Goal: the strain along [010] under uniaxial stress at which the mean nearest-neighbour distance of ZrPtS4 (P2/m) reaches 2.4531 Å, within 0.0006 Å. Calculations use PBE+D3(BJ) in VASP 6.6.1. The choice is limited to -1.2, 0, +1.2 and +2.4 %. Runs at other settings are not possible.

First setting +1.2 %. The value comes out as 2.4516 Å. Stretching a crystal usually moves its atoms apart. The value so far is too low. So +2.4 % is tried next. It gives 2.4545 Å. No setting reaches the target of 2.4531 Å. The neighbouring settings +1.2 % and +2.4 % give results on either side of it. Neither result is within the tolerance. The closer one is +2.4 %, with 2.4545 Å. A straight line between the two results reaches the target at about +1.8 %.